At which biaxial strain in the (001) plane does BaAl2Si2 (Pnma) have a density of 3.680 g/cm³? A deviation of up to 0.006 g/cm³ is accepted. The search uses PET-OMAD-S calculations run in UPET. No runs can be made at settings other than -2.25, -1.5, -0.75 and 0 %.

The search starts at 0 %. The result is 3.602 g/cm³.
The last result was too low. It follows from physics that stretching a crystal usually lowers its density. The search accordingly proceeds to −1.5 %. The run gives 3.677 g/cm³.
This matches the target of 3.680 g/cm³ closely enough. The search ends.